Search over biaxial strain in the (0001) plane for a given maximum zone-centre phonon frequency without LO shift of C (P6_3/mmc)

The runs below seek the biaxial strain in the (0001) plane at which C (P6_3/mmc) has a maximum zone-centre phonon frequency without LO shift of 1211 cm⁻¹, within 3 cm⁻¹. All of them were carried out with MACE-MPA-0 in MACE. The settings available for runs are -2, -1, 0, +1 and +2 %, and each run uses exactly one of them.

The initial run is made at -2 % and gives 1262 cm⁻¹. The search began at one end of the settings, where the result turned out too high. Only one direction was left open after that, and the following run, at 0 %, gave 1233 cm⁻¹. Since the last change helped but did not go far enough, the next calculation is placed at +1 %, beyond the previous setting. It gives 1219 cm⁻¹. From a straight line through the previous two points, the target should lie at about +1.6 %. The run at +2 %, the closest setting available, returns 1205 cm⁻¹. Between the neighbouring settings +1 % and +2 % the result passes the target of 1211 cm⁻¹, but neither of them lands within the tolerance, and no setting satisfies the search. The nearest result belongs to +2 %, with 1205 cm⁻¹. Interpolating linearly between the two gives an estimate of about +1.6 %.